Using WC in FLEUR, we calculate the minimum direct gap of 9 crystals that contain cadmium one by one until one comes within 0.04 eV of 1.43 eV. Before these calculations, all structures were relaxed with PBEsol.

We already have the mean atomic mass for each candidate, so we list it here:

```
candidate  structure  mean atomic mass (u)
MgCd2S3        I-4m2                  57.6
BeCd2Te3        P3m1                 102.8
MgCdSn2O6         R3                  47.0
CdSiAs2        I-42d                  72.6
MgCdHgS3        P3m1                  72.2
ZnCdTeSe        Pmm2                  96.1
Mg2ZnCdO4         Pm                  36.3
MgCdSeS          R3m                  61.9
MgIn4CdO8      F-43m                  51.7
```

Among crystals that contain cadmium, a higher mean atomic mass has mostly gone together with a smaller minimum direct gap in earlier results, which helps guide the choice here. The first candidate is CdSiAs2, and its minimum direct gap comes out as 0.53 eV. That is too low, so we pick a crystal with a lower mean atomic mass next: Mg2ZnCdO4, whose mean atomic mass is 36.3 u. It gives 1.42 eV. This crystal meets the target of 1.43 eV within the tolerance, and the search ends.